Worked example: finding the strain along [1-100] under uniaxial stress at which Ca3Ag3AsP2 (P-6) reaches a chosen mean nearest-neighbour distance

We want the strain along [1-100] under uniaxial stress that brings the mean nearest-neighbour distance of Ca3Ag3AsP2 (P-6) to 2.7551 Å, with a tolerance of 0.0020 Å. To find it, we run calculations with PET-OMat-S in UPET at several settings. Keep in mind that results can be obtained for -3, -2, -1 and 0 % only, so those are the settings we can check.

The first run, at 0 %, gives 2.7926 Å. With the result too high, we use a piece of physics: stretching a crystal usually moves its atoms apart. That puts the next setting at −2 %, and the calculation gives 2.7683 Å. From the last two results, a straight line suggests about −3.1 %. So we try −3 %, the nearest available setting. The result is 2.7540 Å. This is within the tolerance, so the search ends here.